This section concerns the pressure needed for the mean nearest-neighbour distance of Al7CoCu4 (Cmm2) to reach 2.3833 Å, within a tolerance of 0.0040 Å. I ran PBEsol calculations in Quantum ESPRESSO at successive settings. Calculations can be carried out only at the following settings: 0, 4, 8 and 16 GPa.

The initial calculation at 0 GPa resulted in 2.4060 Å. The value obtained so far was too high. Since pressure usually brings the atoms closer together, I chose 8 GPa as the next setting, which gave 2.3661 Å. A straight line through the last two runs reaches the target at about 4.6 GPa. The nearest available setting is 4 GPa, which gave 2.3852 Å. This is close enough to 2.3833 Å to fall within the tolerance, so no further runs were needed.